The search covers 12 crystals of space group R3m and looks for a formation energy of −0.838 eV/atom within 0.020 eV/atom. Each candidate is calculated in turn with PET-MAD-S 1.6+D3(BJ) in UPET. The mean atomic mass of each candidate is already known:

\begin{tabular}{lr}
\hline
candidate & mean atomic mass (u) \\
\hline
ZnSnSe2 & 85.5 \\
SiPbCS & 69.8 \\
BiSbSe3 & 113.5 \\
Al2PN & 24.7 \\
Bi2Sb2Te5Se & 137.8 \\
BiSbS3 & 85.4 \\
Zn2Cd3Se2S3 & 72.2 \\
Zn4Te3Se & 90.4 \\
Cd4Te3Se & 113.9 \\
In2SbP & 95.6 \\
Al2AsP & 40.0 \\
BiSbTe3 & 142.7 \\
\hline
\end{tabular}

Within crystals of space group R3m, candidates with a higher mean atomic mass have mostly shown a higher formation energy in earlier results, which directs the selection.

The first candidate is BiSbS3, with a formation energy of −0.411 eV/atom. Too high. A candidate with a lower mean atomic mass is next, Al2AsP (40.0 u), which gives −0.650 eV/atom. This is too high, so the next candidate has a lower mean atomic mass: Al2PN, with 24.7 u. It gives −0.827 eV/atom. This crystal is the one sought, and the search ends.